One candidate at a time, SevenNet-l3i5+D3(BJ) runs in SevenNet 0.13.0 look for a crystal among 11 films with (11-20) faces with a surface energy of 0.651 J/m², within 0.050 J/m².

From earlier calculations, the candidates have the following mean nearest-neighbour distances:

```json
[
  {"candidate": "In3SbAs2(11-20)", "crystal structure": "P3m1", "film": "8.8 Å", "mean nearest-neighbour distance (Å)": 2.6893},
  {"candidate": "InN(11-20)", "crystal structure": "wurtzite", "film": "9.0 Å", "mean nearest-neighbour distance (Å)": 2.1302},
  {"candidate": "GaInAsP(11-20)", "crystal structure": "R3m", "film": "6.2 Å", "mean nearest-neighbour distance (Å)": 2.4242},
  {"candidate": "Sr2NF(11-20)", "crystal structure": "R-3m", "film": "3.8 Å", "mean nearest-neighbour distance (Å)": 2.3616},
  {"candidate": "Zn4Se3S(11-20)", "crystal structure": "R3m", "film": "9.8 Å", "mean nearest-neighbour distance (Å)": 2.3771},
  {"candidate": "ScGaIn2N4(11-20)", "crystal structure": "R-3m", "film": "8.0 Å", "mean nearest-neighbour distance (Å)": 2.1241},
  {"candidate": "ScInCdO4(11-20)", "crystal structure": "R3m", "film": "6.8 Å", "mean nearest-neighbour distance (Å)": 2.0880},
  {"candidate": "LaYO3(11-20)", "crystal structure": "P3m1", "film": "3.8 Å", "mean nearest-neighbour distance (Å)": 2.1870},
  {"candidate": "MgGeN2(11-20)", "crystal structure": "P3m1", "film": "4.8 Å", "mean nearest-neighbour distance (Å)": 1.8643},
  {"candidate": "MgZnSe2(11-20)", "crystal structure": "R3m", "film": "6.1 Å", "mean nearest-neighbour distance (Å)": 2.4418},
  {"candidate": "AlGa2N3(11-20)", "crystal structure": "P3m1", "film": "4.7 Å", "mean nearest-neighbour distance (Å)": 1.8607}
]
```

Among films with (11-20) faces, those whose mean nearest-neighbour distance is larger have mostly shown a lower surface energy in earlier results. The search uses this as a guide. First up is MgGeN2(11-20), at 1.590 J/m². This is too high. The next candidate should have a larger mean nearest-neighbour distance. Zn4Se3S(11-20), at 2.3771 Å, gives 0.618 J/m². That matches the target of 0.651 J/m², so this is the crystal sought, found after two runs.